## Finding a crystal with a given formation energy among crystals that contain molybdenum

We search 15 crystals that contain molybdenum for a crystal whose formation energy is −0.1388 eV/atom to within 0.0300 eV/atom. Each candidate is calculated separately with PET-OMAD-S, using UPET. The following table lists the candidates together with their known mean atomic mass.

| candidate | mean atomic mass (u) |
|---|---|
| TiMo3 (R-3m) | 83.9 |
| TiTa2MoSi4 (Pmm2) | 77.3 |
| HfW2Mo3N6 (P-3m1) | 76.5 |
| WMoC (Pmn2_1) | 97.3 |
| Ti4NbW2MoSi8 (Amm2) | 60.8 |
| VMo4 (Fmmm) | 86.9 |
| LiMo6Se8 (R-3) | 81.0 |
| MoB2 (P6/mmm) | 39.2 |
| TiNbMoSi6 (P2) | 45.0 |
| TiMo2N3 (P2/m) | 47.0 |
| TiMo (Cmmm) | 71.9 |
| VW2MoSi8 (P-1) | 61.6 |
| WMo2Sn6 (C222) | 120.9 |
| W2Mo (Fmmm) | 154.5 |
| LiTa2Mo (Heusler) | 116.2 |

The choice is guided by earlier results for crystals that contain molybdenum, in which a higher mean atomic mass mostly goes with a higher formation energy.

1. The first candidate is MoB2, and its formation energy comes out as −0.3357 eV/atom.
2. Because the last result is too low, the next choice is Ti4NbW2MoSi8, a crystal with a higher mean atomic mass (60.8 u). It gives −0.4344 eV/atom.
3. With Ti4NbW2MoSi8, the result moved the wrong way. The rule of thumb is only a rough guide, and the mean atomic mass is not all that matters. We carry on. Since the result is below the target, the next candidate should have a higher mean atomic mass. We choose VMo4 (86.9 u), which gives −0.0517 eV/atom.
4. We next take LiMo6Se8, whose mean atomic mass of 81.0 u is closest to the linear estimate of 81.0 u from the last two results. It gives −0.6283 eV/atom.
5. The result is too low. Going to a higher mean atomic mass leads us to TiMo3 (mean atomic mass 83.9 u), with a result of −0.1169 eV/atom.

This matches the target of −0.1388 eV/atom within the tolerance, so this crystal is the one we were looking for, found after five runs.